### Data on crystals that contain titanium: selection by longitudinal speed of sound

A crystal with a longitudinal speed of sound of 4.894 km/s, to within 0.200 km/s, is to be found among 13 crystals that contain titanium. Each candidate is calculated in turn with PET-OMat-S in UPET 0.3.1. Listed below, for each candidate, is the mean nearest-neighbour distance as obtained in earlier calculations.

\begin{tabular}{lrr}
\hline
candidate & structure & mean nearest-neighbour distance (Å) \\
\hline
TiB & I4\_1/amd & 2.0966 \\
TiIrSi2 & Pmn2\_1 & 2.4902 \\
TiCo2MoSi2 & Pmc2\_1 & 2.3660 \\
TiTa2Mo3 & P4/mmm & 2.7757 \\
Ti2AlAg & P4/mmm & 2.8119 \\
TiTaSi2 & Pmm2 & 2.6101 \\
TiW2CN2 & Amm2 & 2.1690 \\
Ti2Si3C5 & P3m1 & 1.9315 \\
Ti3V2C2N3 & R3m & 2.0941 \\
TiGa2Ag & Heusler & 2.7927 \\
Hf2TiVN4 & P4mm & 2.0869 \\
TiNbPb2O6 & P4/mmm & 2.1600 \\
TiSn3Se2S6 & C2 & 2.5398 \\
\hline
\end{tabular}

Among crystals that contain titanium, a larger mean nearest-neighbour distance has mostly been found together with a lower longitudinal speed of sound in earlier results, and the selection was guided accordingly. First, TiTa2Mo3 is calculated, giving a longitudinal speed of sound of 4.501 km/s. The last value lies below the target. Moving to a smaller mean nearest-neighbour distance, TiTaSi2 (2.6101 Å) is calculated, and 4.934 km/s is obtained. The target 4.894 km/s is thereby met, so this crystal was taken as the one looked for.